For KNbO3 (cubic perovskite), the task is to tune the biaxial strain in the (001) plane until the minimum direct gap is 2.029 eV, within 0.006 eV. Each setting is calculated with PBEsol in GPAW. The setup allows runs at 0, +1, +2 and +3 % only, and nothing in between.

A first run at 0 % yields 2.154 eV. The first run already used the setting at the end of the range, and its value came out too high. Only settings on one side remain, so the next run used +1 %, which gave 2.115 eV.

Drawing a straight line through the last two results puts the target at roughly +3.2 %. The next run was therefore at +3 %, the nearest available setting, and gives 2.028 eV. This lies close enough to the target value of 2.029 eV, so no further runs are needed.